Calculations in CP2K with PBE give the mean nearest-neighbour distance of one candidate at a time. The search covers 11 crystals that contain tin. The target is 2.9325 Å, within 0.0300 Å.

The mean atomic mass of each candidate is already known:

```
candidate,mean atomic mass (u)
Si5Sn (R32),43.19
HfSn3O8 (C2/m),55.22
Si4GeSnC2 (P3m1),40.96
Hf2Sn2SeS7 (P1),74.82
Si5GeSn2 (R3m),56.31
V3Sn (P6_3/mmc),67.88
InNi2Sn (Heusler),87.73
Zn2SnTe3 (I4/mmm),105.38
CsLuSn2O6 (I-42m),64.13
AuPd2Sn (P-6m2),132.13
CsSnI3 (P4/mbm),126.46
```

We can use a trend here. Earlier results for crystals that contain tin show that the mean nearest-neighbour distance is mostly larger where the mean atomic mass is higher. This points to the next candidate. First up: Hf2Sn2SeS7, with a mean nearest-neighbour distance of 2.5863 Å. That is too low. So a crystal with a higher mean atomic mass comes next: Zn2SnTe3, whose mean atomic mass is 105.38 u. It gives 2.9169 Å. Close enough. This is the crystal with a result near 2.9325 Å, and no more candidates are needed.